The aim is to find the strain along [0001] under uniaxial stress at which BN (wurtzite) has a density of 3.39 g/cm³, within 0.01 g/cm³. The runs were made with PBEsol in VASP. Runs are possible at 0, +1.2, +2.4 and +3.6 %, and not at any setting in between.

A first run is made at +2.4 %. It gives 3.43 g/cm³. Here the value is too high, and stretching a crystal usually lowers its density. This points to +3.6 % as the next setting, which yields 3.39 g/cm³. This is close enough to the target to fall within the tolerance, and the search finishes with two runs.